Question: at which share of Si replaced by Sb does the lattice parameter a of Si (diamond) reach 5.4656 Å, within 0.0030 Å? I answer it with r2SCAN calculations in VASP 6.6.1. Runs are possible at 0, 1.85, 3.12 and 6.25 % only, so I have to work with those points.

At 1.85 % the first run gives 5.4569 Å.

This falls short of the target. I do not yet know the direction, so the second run is at 6.25 %. Result: 5.4946 Å.

The linear estimate from the last two runs is about 2.9 %. Nearest setting available: 3.12 %. Result: 5.4665 Å.

That is inside the tolerance, and I need no further runs.